Task: find the thickness of a film with (10-10) faces at which the surface energy of MgZnSe2 (R-3m) reaches 0.412 J/m², within 0.006 J/m². Calculations use r2SCAN in the unnamed plane-wave code. The run grid is fixed at 4.4, 5.5, 6.6 and 7.7 Å. Points between these settings cannot be run.

The first run is at 6.6 Å. It gives 0.478 J/m². The value is above target. To find the direction, we run at 7.7 Å. Result: 0.661 J/m². The last step went the wrong way. Next is 5.5 Å, on the other side. It gives 0.431 J/m². The last step went the right way but not far enough. Next is 4.4 Å, further on. It gives 0.415 J/m². This is within the tolerance. The search ends after four runs.